Using PET-OMat-S in UPET, we calculate the volume per atom of 10 crystals of space group P4/mmm that contain gold one by one until a value of 18.594 Å³, within 1.000 Å³, is found.

The mean atomic mass of each candidate is already known and is listed below.

| candidate | mean atomic mass (u) |
|---|---|
| La2ZnAu | 135.0 |
| Au4BN2Cl | 107.8 |
| Zn2CoAu | 96.7 |
| Ga2Au | 112.1 |
| AgAu2Sn | 155.1 |
| Co2AuSn | 108.4 |
| Rb2InAuI6 | 124.4 |
| CsKAu2 | 141.5 |
| CsRbAu2 | 153.1 |
| CsNaAu2 | 137.5 |

Earlier results for crystals of space group P4/mmm that contain gold show that those with a higher mean atomic mass mostly have a larger volume per atom. This tendency guides the choice among the candidates. We start with Co2AuSn, which gives 14.686 Å³. The result lies below the target. Moving to a higher mean atomic mass, we calculate Ga2Au (mean atomic mass 112.1 u) and find 19.177 Å³. This crystal is therefore the one that was sought, and the search ends after two runs.